Search among crystals that contain potassium for a target effective electron mass

Using FLEUR and WC, the effective electron mass is calculated for candidates from a set of 10 crystals that contain potassium, one at a time, until a value within 0.010 mₑ of 0.124 mₑ is found. The geometries are those obtained from an earlier relaxation with r2SCAN. Earlier calculations give the following values of minimum direct gap for the candidates.

| candidate | structure | minimum direct gap (eV) |
|---|---|---|
| K3SF | Pm-3m | 2.4 |
| K3P | Fm-3m | 1.0 |
| K3I2Cl | P-3m1 | 3.8 |
| CsKF2 | P4/mmm | 5.2 |
| K3BrO | Pm-3m | 1.0 |
| K3TeF | Pm-3m | 2.4 |
| KGeI3 | cubic perovskite | 0.4 |
| K3Sb | Fm-3m | 0.8 |
| KSnP | P6_3mc | 0.8 |
| K3SeF | Pm-3m | 2.3 |

Selection rule, valid for crystals that contain potassium: a larger minimum direct gap mostly indicates a larger effective electron mass, according to earlier results.

1. For K3SF, the first crystal calculated, the effective electron mass comes out as 0.328 mₑ.
2. Since the value exceeds the target, the search moves to a smaller minimum direct gap. KGeI3, at 0.4 eV, gives 0.075 mₑ.
3. The value is too low. K3P, with its larger minimum direct gap of 1.0 eV, is calculated next and yields 0.154 mₑ.
4. Above target. Selecting a smaller minimum direct gap: K3Sb, minimum direct gap 0.8 eV, result 0.114 mₑ.

This crystal is the one sought, and the search ends.